SnTe (rock salt): pressure needed for a chosen volume per atom

Goal: find the pressure at which the volume per atom of SnTe (rock salt) reaches 31.435 Å³, within 0.200 Å³. Calculations with r2SCAN+SOC in VASP answer this. Possible settings: 0, 1.5, 3 and 6 GPa only.

At 6 GPa the result is 28.976 Å³. Current result too low, and pressure lowers the volume per atom, so the search moves to 3 GPa. Result: 30.423 Å³. By a straight line through the last two points, the target lies at about 0.9 GPa. The run at 1.5 GPa, the closest setting available, gives 31.296 Å³. Target reached within the tolerance after three runs, so no further runs are needed.